Target: a density of 5.24 g/cm³ ± 0.01 g/cm³ for Sr2Nb2O7 (Cmc2_1). Setting varied: biaxial strain in the (100) plane. Method: PBEsol, run in VASP 6.6.1. The accessible settings are limited to -1.5, -1, -0.5 and 0 %.

At 0 % the first run gives 5.20 g/cm³. So far the value is too low, and stretching a crystal usually lowers its density. Hence the next run uses -1 %. Result: 5.28 g/cm³. A straight line through the last two runs reaches the target at about -0.50 %. The nearest available setting is -0.5 %, which gives 5.24 g/cm³. This matches the target of 5.24 g/cm³ within the tolerance, so the search ends after three runs.

The table lists every run, in order of execution.

| strain (%) | density (g/cm³) |
|---|---|
| 0 | 5.20 |
| -1 | 5.28 |
| -0.5 | 5.24 |